### AlP (zinc blende): setting the strain normal to the plane through the choice of biaxial strain in the (001) plane

Which biaxial strain in the (001) plane brings the strain normal to the plane of AlP (zinc blende) to -2.12 %, within 0.20 %? Calculations with r2SCAN in VASP can answer this. No settings other than -2, -1, +1 and +2 % can be used for the runs.

At +1 %, the calculation gives -0.99 %.

Because a crystal that is stretched in a plane usually gets thinner across it, and the current value is too high, the appropriate next step is +2 %. The run there gives -2.00 %. This meets the target within the tolerance. The search is complete after two runs.